Sought: a crystal among 8 crystals of space group C2/c whose band gap is 1.82 eV, within 0.07 eV. The band gap is obtained with PBE+D3(BJ) in CP2K, for one candidate at a time. The crystal structures had been relaxed with PBEsol before these calculations. The following table gives the known mean atomic mass of each candidate.

```
candidate  mean atomic mass (u)
ZnSe2O5                   37.91
CdSe2O5                   43.79
Ge2SnO6                   40.00
Cd2P3I                    74.11
CsGaTe2                  114.46
KSbO2                     48.21
MgSe2O5                   32.78
RbLiF2                    32.60
```

In the earlier results for crystals of space group C2/c, the band gap was mostly smaller for crystals whose mean atomic mass is higher. This trend guided the order in which candidates were examined.

For the first candidate, MgSe2O5, a value of 3.24 eV is found.

With the result too high, KSbO2 is taken next, as its mean atomic mass of 48.21 u is higher. It gives 1.85 eV.

The target of 1.82 eV is matched within the tolerance by this crystal, and the search was closed after two runs.